Calculations with PBE, done in VASP 6.6.1, are used to find the thickness of a hydrogen-capped film with (001) faces at which the band gap of Si (diamond) comes to 2.1 eV, within a tolerance of 0.1 eV. These calculations start from structures that had already been relaxed with PBEsol. For reference, the available settings are 5.4, 10.9, 16.3 and 21.7 Å, and no others.

A first run is made at 10.9 Å. The result is 1.2 eV.

That lies too low. To see how the value responds, a second run follows at 21.7 Å, giving 0.8 eV.

The last step went the wrong way, so the next run is at 5.4 Å, on the other side. It gives 2.0 eV.

The result meets the target within the tolerance, which ends the search after three runs.